The task is to find the strain along [001] under uniaxial stress at which PbTiO3 (P4mm) has a minimum direct gap of 1.96 eV, within 0.02 eV, using PBEsol calculations in VASP. The calculations can only be run at a fixed set of settings: -3.6, -2.4, -1.2 and 0 %.

To begin with, a calculation at 0 % yields 2.18 eV. With the first run at a limit of the range and its value too high, the remaining candidates all lie on one side. Trying -2.4 % next gives 1.97 eV. Close enough: the search is complete.